We ask at which pressure the lattice parameter c of ScAuGe (P6_3mc) reaches 6.643 Å, within 0.020 Å. PBE calculations in CP2K 2026.2 answer this. Calculations are available only at 0, 5, 10 and 15 GPa.

A first run at 0 GPa yields 6.913 Å. The value so far is too high. Since pressure usually shortens the lattice parameters, the next run uses 5 GPa. It gives 6.758 Å. A linear estimate from the last two runs gives about 8.7 GPa. We run at 10 GPa, the closest setting, and obtain 6.629 Å. The run at 10 GPa gives 6.629 Å and meets the target.